We seek the pressure at which AlP (zinc blende) attains a band gap of 1.565 eV, within 0.005 eV, using PBE calculations in VASP. Calculations are, however, available only at 0, 1.5, 3 and 4.5 GPa, so the answer must be drawn from these settings alone.

Starting at 1.5 GPa, one obtains 1.595 eV. As the value is above the target and the direction is not yet known, a second point is taken at 0 GPa, giving 1.628 eV.

Drawing a straight line through the two most recent results, one expects the target at roughly 2.9 GPa. At 3 GPa, the nearest available setting, the value is 1.562 eV. The target of 1.565 eV is thereby met to within the tolerance, and the search stops here.

The runs described above are listed in the table below, in the order in which they were carried out.

| pressure (GPa) | band gap (eV) |
|---|---|
| 1.5 | 1.595 |
| 0 | 1.628 |
| 3 | 1.562 |